We are looking for a crystal with a Sommerfeld coefficient of 0.5 mJ/(K²·mol of atoms), within 0.1 mJ/(K²·mol of atoms), among 12 crystals that contain molybdenum. The Sommerfeld coefficient of each candidate is calculated with PBEsol+DMFT in w2dynamics 1.1.5 on the bands of Quantum ESPRESSO 7.5, one by one. These calculations start from structures that had already been relaxed with another method, PBEsol. The DMFT results are for the paramagnetic state at 600 K. Earlier calculations already give the quasiparticle mass enhancement of each candidate, as listed below.

| candidate | structure | mass enhancement |
|---|---|---|
| Ga12Mo | Im-3 | 1.025 |
| HfMo2 | cubic Laves | 1.067 |
| MoAs | NiAs type | 1.140 |
| Al2Mo5 | R-3m | 1.112 |
| ZrCrMoN3 | Imm2 | 1.373 |
| Al2PtMo | P4/mmm | 1.315 |
| MoC | NiAs type | 1.088 |
| Ta3MoN2 | P3m1 | 1.058 |
| Fe3Mo | Cu3Au type | 1.764 |
| MoCS | Cmc2_1 | 1.098 |
| RuWMoO8 | Cm | 1.248 |
| WMoSi2C4 | P3m1 | 1.079 |

Earlier results for crystals that contain molybdenum offer a useful guide: those with a larger quasiparticle mass enhancement mostly have a larger Sommerfeld coefficient as well.

The search begins with Fe3Mo, giving 6.2 mJ/(K²·mol of atoms). That is too high, so the next pick has a smaller quasiparticle mass enhancement: Ga12Mo, at 1.025. It gives 0.5 mJ/(K²·mol of atoms). This crystal fits the target of 0.5 mJ/(K²·mol of atoms), and the search ends here.